**Search over strain along [001] under uniaxial stress for the wanted uniaxial stress of HfO2 (P4_2/nmc)**

We want the strain along [001] under uniaxial stress at which the uniaxial stress of HfO2 (P4_2/nmc) comes to −3.7 GPa, give or take 0.8 GPa, and we are finding it with PBEsol in Quantum ESPRESSO 7.5. The available settings are -2.4, -1.2, +1.2 and +2.4 %, and nothing in between can be run.

The first run, at +1.2 %, gives 3.6 GPa. Our current value is too high, and more stretching needs more tensile stress. That tells us which side to search, so the next setting was −1.2 %, giving −4.1 GPa. We are now within the tolerance of the target, so no further runs are needed. In total the search took two runs. If we interpolate between the runs, a value of exactly −3.7 GPa corresponds to about −1.08 %.